To find the biaxial strain in the (0001) plane at which SiC (wurtzite) has a volume per atom of 10.387 Å³ (within 0.030 Å³), calculations were run with r2SCAN using GPAW. Calculations exist at -1.5, -0.75, 0, +0.75 and +1.5 %. Settings in between were not run.

A first run is made at +0.75 %. It gives 10.528 Å³.

At this point the value is too high. The search continues on the side given by the fact that stretching a crystal usually gives it more volume, which leads to 0 % and a result of 10.385 Å³. That lies close enough to the target of 10.387 Å³, so no further runs are needed.